Search over biaxial strain in the (001) plane for a target strain normal to the plane in MnZnCdS3 (Imm2)

Objective: a strain normal to the plane of 0.920 % ± 0.200 % for MnZnCdS3 (Imm2), reached by adjusting the biaxial strain in the (001) plane. Method: PBEsol, run in SIESTA. The available settings are limited to -1.5, -0.75, +0.75 and +1.5 %, and no runs are possible in between.

Run 1 at -1.5 %: 2.022 %. The result so far is too high, and a crystal that is stretched in a plane usually gets thinner across it. On that basis the search continues with +0.75 %, which returns -1.024 %. Fitting a straight line to the last two results puts the target near -0.69 %. A run at -0.75 %, the nearest available setting, yields 1.020 %. This is within tolerance of the target, and the search ends.